The goal is a mean nearest-neighbour distance of 3.232 Å for LaSb (rock salt), with a tolerance of 0.002 Å. We vary the thickness of a film with (001) faces and calculate each case with r2SCAN+D4 in the unnamed plane-wave code. The choice is restricted. Runs are possible at 6.5, 9.8, 13.1 and 16.4 Å, and not at values in between.

The search begins at 16.4 Å, and this run gives 3.237 Å. The first setting tried was the outermost one available. The value it produced was too high. Only one direction is left open. The next run uses 9.8 Å and returns 3.227 Å. The runs at 9.8 Å and 16.4 Å bracket the target. A run at 13.1 Å, which lies between them, gives 3.232 Å. The result lies within the tolerance, so no further runs are needed.